This section searches 11 point defects in crystals that contain selenium for a gap between filled and empty levels of 0.287 eV, within 0.070 eV. Calculations are done individually with the unnamed plane-wave code, using r2SCAN. Values of distance to the site's neighbours for each candidate, from earlier calculations, are listed below.

```
candidate	crystal structure	defect	mean distance to neighbours (Å)
Cd3Hg3Te4Se2	Cm	Ag-doped, cell of 24 atoms	2.741
Rb5CuSe3	P-62m	Sb-doped, cell of 27 atoms	2.502
Mg2Cd2Te3Se	C2	8.33% Sb	2.806
Ga2SeS2	I4_1md	Al-doped, cell of 30 atoms	2.308
BaSc2Se4O12	P-1	Fe-doped, cell of 38 atoms	1.734
ZnCu2SiSe4	Pmn2_1	Cd-doped, cell of 32 atoms	2.641
ZrSe2	P2_1/c	6.25% Nb	2.703
Mo3Se4	R-3	12.5% Te	2.739
Zn2HgTe2Se	Cm	Ag-doped, +4.5% biaxial strain in the (10-10) plane, cell of 24 atoms	2.699
In2SeS	–	P-doped, sheet, cell of 36 atoms	2.504
Cd5HgSe5S	R3	Sb-doped, cell of 48 atoms	2.800
```

Earlier results show that gaps between filled and empty levels of point defects in crystals that contain selenium mostly fall as their distances to the site's neighbours rise. The choice of candidates follows this.

Starting with Sb-doped Rb5CuSe3, the result is 0.366 eV.

Too high. Moving to a larger distance to the site's neighbours, the next run is Cd-doped ZnCu2SiSe4 (distance to the site's neighbours 2.641 Å), with a result of 0.884 eV.

Cd-doped ZnCu2SiSe4 moved the result away from the target. The distance to the site's neighbours is evidently an incomplete guide, and the search continues. Since the value is above the target, Mg2Cd2Te3Se with 8.33% Sb is chosen next for its larger distance to the site's neighbours of 2.806 Å. It yields 0.000 eV.

The linear estimate is a distance to the site's neighbours of about 2.752 Å. Among the candidates not yet calculated, Ag-doped Cd3Hg3Te4Se2 is closest with 2.741 Å. It gives 0.000 eV.

Since the value is below the target, ZrSe2 with 6.25% Nb is chosen next for its smaller distance to the site's neighbours of 2.703 Å. It yields 0.352 eV.

With this result the target of 0.287 eV is met. This is the crystal sought.